Controlling the band gap of Na3PS4 (I-43m) through the thickness of a film with (001) faces

The question is at which thickness of a film with (001) faces the band gap of Na3PS4 (I-43m) reaches 2.29 eV, within 0.02 eV. Calculations with PBEsol in GPAW provide the answer. Only the settings 6.9, 10.4, 13.8 and 17.3 Å can be examined, as the runs are restricted to these values.

The value obtained at 6.9 Å, the starting point, is 2.67 eV. With the first run placed at one end of the range of settings and its result too high, the remaining candidates all lay on one side, and the following run, at 10.4 Å, gave 2.47 eV. A further step in the same direction, to 17.3 Å, yields 2.30 eV. This lies within the tolerance, and the search ended there.